For 11 crystals that contain tellurium, a band gap of 0.19 eV is sought, within 0.04 eV. One candidate at a time is calculated, using SCAN in VASP. Relaxation of the structures was done beforehand, with r2SCAN.

The mean atomic mass of each candidate is available beforehand. It is shown here.

```
candidate       structure  mean atomic mass (u)
CaTe4S               Cmcm                  97.1
In2TeS               Ima2                  97.3
HgSn2Pb2Te5          P4mm                 149.0
AlGa2In3Te6            Cm                 106.4
LaCrTeO6            P-31c                  46.1
NbTeS                 R3m                  84.2
CdPbTeS               R3m                 119.8
In2TeO               Ima2                  93.3
Cd3HgTe3Se             Cm                 124.9
Ti3CuAgP6TeO24         R3                  28.1
Cd5TeSeS3            Imm2                  86.5
```

Earlier results are available for crystals that contain tellurium. They show that those with a higher mean atomic mass mostly have a smaller band gap, and the candidates are chosen accordingly. The search begins with LaCrTeO6. It gives 2.63 eV. The value is too high. The next candidate, HgSn2Pb2Te5, has a higher mean atomic mass (149.0 u). For it, 0.00 eV is obtained. The result is too low. A lower mean atomic mass is therefore sought. Cd3HgTe3Se is chosen (124.9 u), and it gives 0.19 eV. With this crystal, the search is complete after three runs.